# Screening films with (110) faces for a required surface energy

The task is to find which of 12 films with (110) faces has a surface energy of 2.128 J/m², within 0.090 J/m². The surface energy is computed with r2SCAN in VASP, one candidate at a time.

For each candidate we already have the mean nearest-neighbour distance from previous calculations, as listed here:

| candidate | crystal structure | film | mean nearest-neighbour distance (Å) |
|---|---|---|---|
| CdAg(110) | CsCl type | 9.4 Å | 2.9117 |
| Li2InNi(110) | F-43m | 10.8 Å | 2.5797 |
| Ti2CuRu(110) | P4/mmm | 8.6 Å | 2.5698 |
| Rb2ICl(110) | P4/mmm | 11.7 Å | 3.4669 |
| HfTiNbC3(110) | I4mm | 4.5 Å | 2.1473 |
| Nb2PtRu(110) | P4/mmm | 4.0 Å | 2.6181 |
| RbKIBr(110) | P4/mmm | 13.8 Å | 3.4631 |
| NbN(110) | I4_1md | 7.1 Å | 2.1348 |
| GaSb(110) | zinc blende | 10.8 Å | 2.6415 |
| AlAs(110) | zinc blende | 12.1 Å | 2.4367 |
| TaFeSb(110) | half-Heusler | 4.2 Å | 2.3740 |
| CaHg(110) | CsCl type | 10.5 Å | 3.2073 |

Earlier results for films with (110) faces show that those with a larger mean nearest-neighbour distance mostly have a lower surface energy. We use this to guide the choice of the next candidate. First up is GaSb(110), with a calculated surface energy of 0.571 J/m². That is below the target, so the next candidate should have a smaller mean nearest-neighbour distance: NbN(110), whose mean nearest-neighbour distance is 2.1348 Å. It gives 2.959 J/m². According to a straight line through the two most recent results, the target corresponds to a mean nearest-neighbour distance of about 2.3111 Å. The candidate closest to this value is TaFeSb(110), with 2.3740 Å, and it produces 2.114 J/m². This is close enough to the target, and the search among the candidates ends here after three runs.